Searching among crystals that contain lead for a chosen minimum direct gap

Calculations with MS2 in VASP, made one candidate at a time, are used to find which of 13 crystals that contain lead reaches a minimum direct gap of 2.68 eV, within 0.08 eV. Each structure had first been relaxed with PBE, a separate method from that used for the calculations themselves. The mean atomic mass of each candidate is already known, and is listed below.

```
candidate          structure  mean atomic mass (u)
LaTaPb2O6                 R3                  83.0
Pb2SeS                  R-3m                 131.4
ZnPbSeS                 Pmm2                  95.9
Sr2HfPbO6               Pmm2                  65.7
Mg2Pb4SeS5              P3m1                  93.1
TiSnPb2O6               Amm2                  67.7
Pb4SeS3                 R-3m                 125.5
Cu2PbO2             I4_1/amd                  73.3
PbAs2O6                P-31m                  50.3
TiPbSe3                 Amm2                  98.4
SnPbO3      cubic perovskite                  74.8
Pb7SeS6                  R3m                 123.0
Pb5Te2SeS2              I4mm                 143.4
```

Among crystals that contain lead, a higher mean atomic mass has usually gone together with a smaller minimum direct gap. That pattern steers the search.

The search opens with Pb5Te2SeS2, and the result is 0.70 eV.

Too low, so we turn to a lower mean atomic mass, choosing Cu2PbO2 (73.3 u), which gives 0.94 eV.

The last result is too low. Going to a lower mean atomic mass means PbAs2O6, with 50.3 u, and its result is 2.68 eV.

That settles it: this is the crystal that meets the target of 2.68 eV.